## Finding a prescribed bulk modulus within crystals that contain sodium

Which of 10 crystals that contain sodium has a bulk modulus of 41.06 GPa, to within 3.00 GPa? To answer this, the bulk modulus is calculated for one candidate at a time, with PET-OMat-S in UPET.

Earlier calculations give the volume per atom for every candidate, as set out in the following table.

| candidate | structure | volume per atom (Å³) |
|---|---|---|
| NaSbSeS | R3m | 24.9 |
| Na2LiBi3S6 | C2/m | 23.6 |
| Na5BrCl4 | I4/mmm | 24.1 |
| Na9Ga4 | Cmcm | 26.9 |
| NaVZnO4 | Cmcm | 12.6 |
| NaNbSO2 | P4/mmm | 15.9 |
| NaHgCl2 | P4/mmm | 26.0 |
| KNa2As | Heusler | 25.8 |
| NaLiMgMn3O8 | R3m | 11.0 |
| Na5Cd2As3 | I4/mmm | 24.4 |

Within crystals that contain sodium, earlier calculations suggest that a larger volume per atom usually comes with a lower bulk modulus. That tendency guides which candidate is tried next.

Starting with NaSbSeS, we obtain a bulk modulus of 37.94 GPa. Since the value falls short of the target, the next candidate should have a smaller volume per atom. This is Na5Cd2As3, at 24.4 Å³, which yields 29.93 GPa. Here the rule of thumb fails, as Na5Cd2As3 is further from the target. Since volume per atom is not all that counts, we proceed with the search. As the result lies below the target, the next choice is Na2LiBi3S6, with a smaller volume per atom of 23.6 Å³. It gives 40.60 GPa. This is the crystal that was sought, so the search stops after three runs.